Mg2SiSnO6 (R3): biaxial strain in the (0001) plane required for a given static permittivity

This search determined the biaxial strain in the (0001) plane at which the static permittivity of Mg2SiSnO6 (R3) equalled 10.5 within 0.1, using PBE in VASP. Calculations could be carried out only at -1.5, 0, +1.5 and +3 %.

The run at +3 % came first and gave 12.9. The value from the first run was too high, and that run had already used a setting at the limit of the range. This left settings on one side only. The run with +1.5 % gave 11.9. A linear estimate from the last two runs gave about −0.6 %, and the calculation was therefore made at 0 %, the nearest setting, yielding 11.2. From the last two runs, a linear estimate placed the target at roughly −1.5 %. The nearest setting available was −1.5 %, which gave 10.5. The result lay within the tolerance around the target of 10.5, so no further run was made.